Of 13 films with (11-20) faces that contain sulfur, we looked for one with an ionisation energy of 6.488 eV to within 0.070 eV, calculating the ionisation energy with HSEsol in VASP 6.6.1 for one candidate at a time. Structural relaxation had been done separately, with PBE.

The table below lists the band gap of each candidate from earlier calculations.

```
candidate           crystal structure    film  band gap (eV)
Mg2SeS(11-20)                    P3m1  10.3 Å            3.8
CdHgSeS(11-20)                   P3m1   6.5 Å            2.2
Cd2SeS(11-20)                    P3m1   8.6 Å            2.5
PbSnS2(11-20)                    R-3m   8.4 Å            1.7
Sn2SeS(11-20)                    R-3m   8.4 Å            1.4
NaYbS2(11-20)                    R-3m   3.9 Å            4.0
SnPb2SeS2(11-20)                 P3m1   4.3 Å            2.0
Al2CS(11-20)                      R3m  13.8 Å            1.6
Sn2Pb3Se3S2(11-20)               R-3m   8.6 Å            1.6
MgZnSeS(11-20)                   P3m1   6.1 Å            3.6
CdS(11-20)                  NiAs type  15.3 Å            1.9
Hg2SeS(11-20)                    P3m1   4.3 Å            2.2
SnPbTeS(11-20)                    R3m   6.6 Å            0.8
```

The choice was guided by earlier results for films with (11-20) faces that contain sulfur: a larger band gap mostly went with a higher ionisation energy.

The first candidate was Cd2SeS(11-20), with an ionisation energy of 6.651 eV. To bring the value down, we picked CdHgSeS(11-20), with a smaller band gap of 2.2 eV, and obtained 6.419 eV. With this result the crystal was identified, and the search was complete.